This search aims to find which of 14 crystals of space group Fd-3m reaches a density of 4.501 g/cm³, to within 0.200 g/cm³. The calculations use PET-OMat-S+D3(BJ) in UPET, one crystal after another.

The mean atomic mass of all candidates is already available and is shown below.

```
candidate,mean atomic mass (u)
NiO2,30.2
Ru2Bi2O7,66.6
Zr4Ru2N,83.0
Ta2Cd2O7,63.5
Co3O4,34.4
Nb2Cd2O7,47.5
Sm2Hf2O7,70.0
Yb2Ti2O7,50.3
Ge3N4,39.1
TiO2,26.6
Y2Mn2O7,36.3
Nd2Hf2O7,68.9
V2Cd2O7,39.9
Hf3N4,84.5
```

Among crystals of space group Fd-3m, the mean atomic mass and the density tend to rise together in earlier results, so a higher mean atomic mass points to a higher density. This helps decide where to look.

1. The search starts with Ta2Cd2O7, which gives 8.123 g/cm³.
2. That is too high, so the next candidate should have a lower mean atomic mass: Co3O4, with 34.4 u. It gives 6.043 g/cm³.
3. Being too high, the result points towards a lower mean atomic mass, so TiO2 is tried next. Its mean atomic mass is 26.6 u, and it yields 1.796 g/cm³.
4. A linear estimate places the target at a mean atomic mass of around 31.6 u, so the next candidate is NiO2, whose mean atomic mass is 30.2 u. It gives 5.009 g/cm³.

After four runs, the search ends without a match. Judging by the results gathered so far and the rule that steered the search, the crystal we are looking for should have its mean atomic mass somewhere between 26.6 u and 30.2 u, yet none of the candidates still untried falls in that window. The nearest result came from NiO2, at 5.009 g/cm³.